**A screen of crystals that contain indium for a chosen transverse speed of sound**

The task was to find a crystal with a transverse speed of sound of 3.04 km/s, within 0.07 km/s, among 10 crystals that contain indium. Calculations used PET-OMat-S in UPET 0.3.1, one crystal after another.

Earlier work had computed the mean nearest-neighbour distance for all candidates. The values follow.

| candidate | mean nearest-neighbour distance (Å) |
|---|---|
| AlInFe4B4 (Cmmm) | 2.0339 |
| In4SbAs2P (Cmmm) | 2.8295 |
| Ga2InAsN2 (P3m1) | 2.0658 |
| Al3In2Sb3As2 (Cm) | 2.6223 |
| Nb6AlIn (Pm-3) | 2.6463 |
| In2CN (R-3m) | 2.3748 |
| In3CoCu (P3m1) | 2.6497 |
| ScIn3 (Cu3Au type) | 3.2159 |
| ScGa2In3N6 (Cm) | 2.0446 |
| In5BN6 (P31m) | 1.9261 |

For crystals that contain indium, earlier data linked mean nearest-neighbour distance and transverse speed of sound. A larger mean nearest-neighbour distance mostly came with a lower transverse speed of sound. That guided which candidate we tried.

A first calculation on Al3In2Sb3As2 gave a transverse speed of sound of 2.37 km/s. The value fell short, so we moved to a smaller mean nearest-neighbour distance. In2CN, at 2.3748 Å, gave 3.07 km/s. That result lay within the tolerance. This was the crystal looked for, found after two runs.